The task is to find the shear strain between [100] and [001] that gives Al4SeC2S (I-4) a band gap of 2.55 eV within 0.01 eV. Each run is an evGW0@r2SCAN calculation in VASP. All geometries come from an earlier relaxation with r2SCAN. We can run the calculations at 0, +1.8, +3.6 and +5.4 % and at no other setting.

At 0 %, the first calculation gives 2.57 eV.

The first result, taken at the outermost setting, exceeded the target. The search can only move one way from there, so +3.6 % followed, giving 2.48 eV.

Since the results at 0 % and +3.6 % bracket the target, I ran +1.8 % next, which lies between them. It gives 2.55 eV.

This is close enough to 2.55 eV, and the search ends after three runs.

The runs from the description above, listed in the order they were done:

```
strain (%),band gap (eV)
0,2.57
3.6,2.48
1.8,2.55
```